Screening crystals that contain germanium by minimum direct gap

Which of 12 crystals that contain germanium reaches a minimum direct gap of 4.7 eV, within 0.2 eV? We answer by computing candidates in turn with G0W0@PBE in VASP 6.6.1. The crystal structures were relaxed beforehand with r2SCAN.

Each candidate is listed with its known mean atomic mass.

| candidate | mean atomic mass (u) |
|---|---|
| Si4Ge5Sn (I-4) | 59 |
| SiGe2SnO8 (Imm2) | 35 |
| SiGe3O8 (P2/m) | 31 |
| SiGe (P-3m1) | 50 |
| Na2GeO3 (Cmc2_1) | 28 |
| CdGe2SnO7 (C2) | 44 |
| Si2GeSnO8 (P-1) | 31 |
| GeCO4 (F-43m) | 25 |
| Si2GeO6 (C2) | 25 |
| Hf2NiPtGe2 (P-4m2) | 126 |
| HfGe3O8 (P2/m) | 44 |
| Ru4Si3Ge (R3) | 70 |

Earlier results for crystals that contain germanium show that a higher mean atomic mass mostly goes with a smaller minimum direct gap. This trend guides the choice of candidates.

1. We compute Si2GeO6 first and obtain 8.2 eV.
2. This exceeds the target. The next candidate has a higher mean atomic mass. We choose Ru4Si3Ge, with 70 u, which yields 0.4 eV.
3. The value lies below the target, so we move to a lower mean atomic mass. Na2GeO3 has 28 u and gives 5.9 eV.
4. A linear estimate from the last two results suggests a mean atomic mass near 37 u. The closest remaining candidate is SiGe2SnO8, with 35 u. Its result is 4.0 eV.
5. The result is too low. We therefore pick a crystal with a lower mean atomic mass: SiGe3O8, at 31 u. It gives 4.6 eV.

With 4.6 eV, SiGe3O8 lies within the tolerance. The search ends after five runs.